Determination of the pressure required for a target volume per atom in ZnO (zinc blende)

Calculations at the PBEsol level with GPAW 26.7.0 were used to find the pressure for which the volume per atom of ZnO (zinc blende) equals 10.979 Å³ to within 0.040 Å³. No runs are possible at settings other than 0, 3, 6, 9 and 12 GPa.

The search was started at 0 GPa, where 11.784 Å³ was found. The value obtained so far was too high. Since pressure lowers the volume per atom, the search moved to 3 GPa, which gave 11.553 Å³. The last step went in the right direction but not far enough, so 6 GPa was tried next. It gave 11.344 Å³. The target is reached at about 11.2 GPa according to a straight line through the last two results. At 12 GPa, the closest available setting, 10.979 Å³ was found. With this value, the target is reproduced within the tolerance, and the search was terminated.